At which thickness of a film with (100) faces does the work function of TaNbN2 (Imm2) come to 3.67 eV, within 0.01 eV? This is found out here by a series of calculations with WC, carried out in SIESTA. Before these calculations, the crystal structures had been relaxed with PBE. Calculations can be run only at the following settings: 4.4, 5.9, 7.4 and 8.9 Å.

A value of 3.90 eV is found in the first run, which is made at 7.4 Å. Here the result lies too high. To find out which way to go, a second run is needed, and it is made at 4.4 Å. A value of 3.67 eV is obtained. The target is therefore met within the tolerance, and the search ends here after two runs.